Searching crystals of three elements for a wanted maximum zone-centre phonon frequency without LO shift

Among 13 crystals of three elements, we want one whose maximum zone-centre phonon frequency without LO shift is 180.6 cm⁻¹, within 20.0 cm⁻¹. The maximum zone-centre phonon frequency without LO shift comes from PET-OMat-S calculations in UPET, one crystal at a time.

We already know the mean atomic mass of all candidates. The table gives it.

```
candidate	structure	mean atomic mass (u)
Ga5Sb4N	Imm2	84.97
CoCu5Ag2	P3m1	74.05
YAlAs2	P4/mmm	66.43
SnSO	P4/nmm	55.59
ScHf2V	Pmm2	113.22
Ga2MoB2	Imm2	51.40
Al3AsP2	Imm2	36.30
In3Cu3Ag4	Amm2	96.66
CaZn3Ga	I4mm	61.19
ZrVN2	R-3m	42.55
VWN2	Pmm2	65.70
LaLuH6	R-3m	39.99
Fe2CoPd	R3m	69.26
```

We use a trend from earlier results. In crystals of three elements, a higher mean atomic mass usually comes with a lower maximum zone-centre phonon frequency without LO shift.

The search begins with Ga2MoB2, which gives 809.4 cm⁻¹. The result is too high. Next comes a crystal with a higher mean atomic mass. We take In3Cu3Ag4 (96.66 u) and get 174.5 cm⁻¹. So this crystal is the one we wanted. We stop.